Among 11 crystals that contain silicon, we look for an elastic constant C12 of 198.14 GPa, to within 7.00 GPa, running PBEsol in VASP for one candidate after another. From earlier calculations, each candidate has a known formation energy:

| candidate | structure | formation energy (eV/atom) |
|---|---|---|
| Si3Ge | P-4m2 | 0.01 |
| AlFe3Si | Pm-3m | 0.47 |
| Nb2Si | CdI2 type | −0.09 |
| CoNi3Pt2Si6 | P4mm | −0.56 |
| SrCu2Si2 | I4/mmm | −0.40 |
| Tl2HgSiTe4 | I-42m | −0.18 |
| NiRu2Si2Ge | P4/mmm | −0.46 |
| SiGe2 | fluorite | 0.34 |
| ZrHfSiGeO8 | I-4 | −2.97 |
| MgHfSi | P6_3/mmc | −0.20 |
| NbRhSi | half-Heusler | −0.67 |

Earlier results for crystals that contain silicon show that those with a higher formation energy mostly have a lower elastic constant C12. This guides the choice.

Starting with NiRu2Si2Ge gives 147.29 GPa.

Below target, so the search moves to a lower formation energy: NbRhSi at −0.67 eV/atom gives 162.79 GPa.

Too low. Turning to a lower formation energy, the next candidate is ZrHfSiGeO8 (−2.97 eV/atom), which gives 192.09 GPa.

This is the crystal that was looked for. It meets 198.14 GPa, and the search needed three runs.